## Which biaxial strain in the (100) plane brings the density of Al5Ga2As7 (C2) to a set value?

At which biaxial strain in the (100) plane does the density of Al5Ga2As7 (C2) reach 3.99 g/cm³, within 0.01 g/cm³? You answer this with PBEsol calculations in GPAW. For this task, you pick your runs from -3, -1.5, 0, +1.5 and +3 % and from nothing else.

You start at 0 % and obtain 4.12 g/cm³. The current value is too high. From physics we know that stretching a crystal usually lowers its density, so +3 % is the sensible next choice. It yields 4.00 g/cm³. With this result the search is complete.